### On the biaxial strain in the (10-10) plane required for a given band gap of Si3N4 (P31c)

For Si3N4 (P31c), the biaxial strain in the (10-10) plane is sought at which the band gap comes to 4.49 eV, within 0.01 eV. Each run is a calculation with PBEsol in Quantum ESPRESSO 7.5. The set of settings at which calculations were possible is limited to -1.5, -1, -0.5 and 0 %.

The starting point is 0 %, for which the calculation returns 4.54 eV. A value that is too high at an extreme setting leaves only one direction open. Accordingly, −0.5 % was examined next, and it gave 4.49 eV. The result is therefore within the tolerance, and the search concludes.